### Si2GeC (P3m1): finding the biaxial strain in the (11-20) plane that gives the wanted density

Which biaxial strain in the (11-20) plane brings the density of Si2GeC (P3m1) to 3.773 g/cm³, give or take 0.005 g/cm³? The calculations below, done with PET-OMat-S in UPET, settle it. The available runs are at -0.8, 0, +0.8 and +1.6 %, and computing at any other setting was not possible.

The first run, at 0 %, gives 3.837 g/cm³. Given that stretching a crystal usually lowers its density and that the result is too high, +1.6 % is next. That run returned 3.774 g/cm³. That is within tolerance of the target, so the search stops here.